**Tuning the density of V3MoO8 (Cm) by pressure**

At which pressure does the density of V3MoO8 (Cm) come to 4.68 g/cm³, within 0.01 g/cm³? We answer this with calculations using vdW-DF-C09 in SIESTA. The setup permits runs at 0, 3, 6, 9 and 12 GPa. No intermediate or further settings enter the calculation.

We start at 0 GPa and obtain 4.60 g/cm³. So far the value is too low. We know that pressure raises the density. The next run therefore uses 3 GPa and returns 4.67 g/cm³. This is close enough to the target of 4.68 g/cm³, and the protocol ends after two runs.